We are given 12 crystals that contain phosphorus. We look for one whose minimum direct gap equals 0.8 eV to within 0.1 eV. Each candidate is calculated separately with optB86b-vdW in VASP. All crystal structures had been optimized with PBEsol before the calculations.

The following table lists the mean atomic mass of each candidate, which is known beforehand.

| candidate | structure | mean atomic mass (u) |
|---|---|---|
| AlGa3In2P6 | Cm | 54.30 |
| Al2GaInP4 | R3m | 45.30 |
| AlP | wurtzite | 28.98 |
| ZnSnP2 | I-42d | 61.51 |
| InP | zinc blende | 72.90 |
| Ga2In4As3P3 | Cm | 76.37 |
| GaIn6P7 | R3m | 69.68 |
| GaIn3As2P2 | P-4m2 | 78.25 |
| K4PCl | P-6m2 | 37.14 |
| CdSnP2 | I-42d | 73.27 |
| MgSnP2 | I-42d | 51.24 |
| AlGa2In3P6 | P31m | 58.06 |

For crystals that contain phosphorus, earlier results link the mean atomic mass to the minimum direct gap. A higher mean atomic mass mostly comes with a smaller minimum direct gap. The search follows this trend. We start with GaIn3As2P2. The calculation gives 0.2 eV. We are below the target. We therefore move to a lower mean atomic mass. The candidate ZnSnP2 has 61.51 u and gives 0.8 eV. This is within the tolerance. So this crystal is the one we were looking for.